Screening crystals that contain aluminium for a wanted value of the Fermi velocity

The Fermi velocity is to be calculated with LDA+SOC in FLEUR MaX-R8.1, one crystal at a time, until one of 8 crystals that contain aluminium is found with a value of 3.648 ×10⁵ m/s, within 0.200 ×10⁵ m/s. The geometries come from a prior relaxation with r2SCAN, a method other than the one used for the properties. The table gives the known mean atomic mass of all candidates.

```
candidate  structure  mean atomic mass (u)
AlCu2Pt      Heusler                 87.29
AlNi       CsCl type                 42.84
AlAg       CsCl type                 67.43
ZrAlCu2      Heusler                 61.32
NbAlC2        P4/mmm                 35.98
AlRu       CsCl type                 64.03
AlCo       CsCl type                 42.96
AlCu2Ru      Heusler                 63.79
```

The choice of candidates is guided by a trend seen in earlier results for crystals that contain aluminium: where the mean atomic mass is higher, the Fermi velocity is mostly higher as well. The first candidate is AlCo, with a Fermi velocity of 3.072 ×10⁵ m/s. The value is too low. We move to a higher mean atomic mass and take AlCu2Ru (63.79 u), which gives 3.673 ×10⁵ m/s. That is within the tolerance, so this is the crystal the search was meant to find.